The search concerns 11 crystals of space group Cmcm, and the goal is a refractive index of 1.340, within 0.050. With PBEsol in the unnamed code, the candidates are calculated one at a time. Earlier calculations give the minimum direct gap of each candidate, as listed in the following table.

| candidate | minimum direct gap (eV) |
|---|---|
| SrO2 | 3.0 |
| MgSiO3 | 5.0 |
| LiBF4 | 8.6 |
| BaCdSO | 1.6 |
| BaMgSO | 2.5 |
| ThNaCuS3 | 1.9 |
| RbBF4 | 7.6 |
| BaCaSO | 2.0 |
| CaSeO4 | 4.2 |
| InPbI3 | 1.7 |
| Ba2SrO3 | 2.6 |

Earlier results for crystals of space group Cmcm show that those with a larger minimum direct gap mostly have a lower refractive index. This trend guides the choice of candidates.

A first calculation, for MgSiO3, yields a refractive index of 1.851. The result lies above the target. The next candidate therefore has a larger minimum direct gap, namely RbBF4 at 7.6 eV, and gives 1.315. Here the target of 1.340 is met, and the crystal in question has been found after two runs.